Which thickness of a film with (11-20) faces gives ScGaN2 (P3m1) the wanted surface energy

Using VASP 6.6.1 with r2SCAN, runs for ScGaN2 (P3m1) at different values of thickness of a film with (11-20) faces are made until the surface energy comes within 0.004 J/m² of 1.480 J/m². Of all possible settings, only 5, 6.7, 8.4 and 10.1 Å can be used in a run.

At 10.1 Å, the first calculation returns 1.450 J/m².

Since the opening run already used the extreme setting and fell short, the search can only move one way from here. Running 6.7 Å next: 1.489 J/m².

Since the results at 6.7 Å and 10.1 Å bracket the target, 8.4 Å is tried next and gives 1.480 J/m².

That is within tolerance, so the search stops here.